For GePb4C3 (P-4m2), the biaxial strain in the (001) plane is to be found at which the in-plane stress equals 1.6 GPa to within 0.3 GPa. The question is answered by calculations with PET-OMAD-S, using UPET 0.3.1. No settings other than -3, -1.5, +1.5 and +3 % were considered in the calculations.

The value obtained in the first run, at +3 %, is 2.5 GPa. The next run used +1.5 %, which gave 1.4 GPa. This setting was chosen on the side indicated by physics, since more stretching needs more tensile stress and the preceding value was too high.

This value lies within the tolerance, so the search was concluded after two runs. From an interpolation between the runs, exactly 1.6 GPa is expected at about +1.77 %.